At what biaxial strain in the (11-20) plane does the volume per atom of La2Mg17 (P6_3/mmc) come to 23.743 Å³, within 0.050 Å³? To answer this, we carried out PBE calculations with VASP 6.6.1. Runs could be performed only at -3, -2, -1 and 0 %.

We started at -2 %, which gives 24.093 Å³. At this point the value is too high. It is known that stretching a crystal usually gives it more volume. Following this, we chose -3 %, which gives 23.739 Å³. This is within the tolerance, so the search is complete. Between the runs, an interpolated estimate for exactly 23.743 Å³ is about -2.99 %.